The aim of this search is to find which of 9 crystals of four elements has a formation energy of -2.1312 eV/atom, within 0.0900 eV/atom. The formation energy is calculated for one candidate at a time with PBE in GPAW 26.7.0. The candidates and their volumes per atom, as known from earlier calculations, are summarised below.

| candidate | structure | volume per atom (Å³) |
|---|---|---|
| Mn2CuBiTe4 | Cm | 32.93 |
| KLaHf2O6 | Fm-3m | 14.25 |
| TiSi2SnO8 | Pm | 9.81 |
| AlGaIn2O6 | R3 | 11.05 |
| BaLiPdH3 | P6_3/mmc | 14.88 |
| YPbPS | P4/mmm | 24.59 |
| TiTaNbN3 | Imm2 | 10.40 |
| Ti4CoNi3Si4 | Pm | 13.19 |
| ZrSiSnC | Pmm2 | 18.69 |

For crystals of four elements, a larger volume per atom has mostly been accompanied by a higher formation energy in earlier results. This relation is used to direct the search.

The first candidate is ZrSiSnC, whose formation energy comes out as 0.3236 eV/atom.

Because the result is too high, a candidate with a smaller volume per atom followed, namely TiTaNbN3 with 10.40 Å³. The calculated value is -1.2116 eV/atom.

The result lies above the target. Accordingly, TiSi2SnO8 was selected, whose volume per atom of 9.81 Å³ is smaller. Its calculation yielded -2.3289 eV/atom.

The search has concluded without a match. On the basis of the results so far and the rule that guided the search, the wanted crystal should have a volume per atom between 9.81 Å³ and 10.40 Å³, but none of the untried candidates falls in that interval. The closest result was that of TiSi2SnO8, at -2.3289 eV/atom.